Controlling the Young's modulus of CaO (rock salt) with the share of Ca replaced by Mg

To find the share of Ca replaced by Mg at which CaO (rock salt) has a Young's modulus of 228.7 GPa (within 5.0 GPa), I ran PBEsol calculations in VASP. Only 0, 25, 50, 75 and 100 % are available as settings for the runs.

Starting at 100 %, the result is 303.0 GPa. The first result, taken at the outermost setting, exceeded the target. The search can only move one way from there, so 75 % followed, giving 255.3 GPa. A straight line through the last two runs reaches the target at about 61 %. The nearest available setting is 50 %, which gives 226.8 GPa. With this result inside the tolerance, the search is complete after three runs.